A search among crystals of space group R-3 that contain oxygen for a prescribed transverse speed of sound

Calculations with PBE in VASP are used to identify which of 8 crystals of space group R-3 that contain oxygen has a transverse speed of sound of 3.59 km/s, within 0.08 km/s. The candidates are treated one at a time. The following table gives the mean atomic mass of every candidate, which is known in advance.

```
candidate  mean atomic mass (u)
TaPb2BiO6                 90.03
Li2NbAsO6                 27.77
CaSnO3                    41.36
Li2TaNbO6                 38.37
Pr2TiAlO6                 45.27
Li2NbSbO6                 32.45
Al2O3                     20.39
Al3GaO6                   24.67
```

Within crystals of space group R-3 that contain oxygen, earlier results show a lower transverse speed of sound mostly accompanying a higher mean atomic mass, which guides the selection. A first calculation for Al2O3 yields 5.84 km/s. The result lies above the target. Moving to a higher mean atomic mass, the next candidate is Pr2TiAlO6, at 45.27 u, and it gives 3.23 km/s. A straight line through the last two results puts the target at a mean atomic mass of about 41.84 u. CaSnO3 comes nearest among those left, at 41.36 u. It gives 3.33 km/s. With the value too low, Li2TaNbO6 is chosen next for its lower mean atomic mass of 38.37 u. Its result is 4.10 km/s. After four runs, no crystal satisfying the criterion has been found. The results obtained and the rule that directed the search indicate a mean atomic mass in the range from 38.37 u to 41.36 u for the wanted crystal. No candidate that has not yet been tried lies in this range. The nearest value recorded is 3.33 km/s, for CaSnO3.